The aim is to find the pressure at which the lattice parameter b of LaTaSe4 (Cmc2_1) reaches 17.688 Å, within 0.020 Å. Calculations with r2SCAN in VASP are used to answer this. Only the settings 0, 0.5, 1 and 1.5 GPa were available for the runs.

The search begins at 0 GPa, with a result of 17.797 Å. At this point the result is too high. It is known that pressure usually shortens the lattice parameters. This points the search toward 1 GPa, where the value is 17.581 Å. From the last two runs, a linear estimate puts the target at about 0.50 GPa. The closest setting available is 0.5 GPa, and there the result is 17.689 Å. This meets the target of 17.688 Å within the tolerance, so the search stops after three runs.